Here the pressure is varied until the lattice parameter c of Ba2ZrTiO6 (P4/mmm) comes to 4.043 Å, allowing 0.005 Å either way. Each run is a PBEsol calculation in ABINIT 10.8.3. Runs can be set up at 0, 4, 8, 12 and 16 GPa, but not at any setting other than these.

At 0 GPa the result is 4.102 Å. Here it helps to recall that pressure usually shortens the lattice parameters. The value is currently too high, so the next run uses 4 GPa and gives 4.071 Å. From a straight line through the two most recent results, the target should be at about 7.6 GPa. The run at 8 GPa, as close as possible to that, gives 4.043 Å. That falls within the tolerance around the target, which ends the search.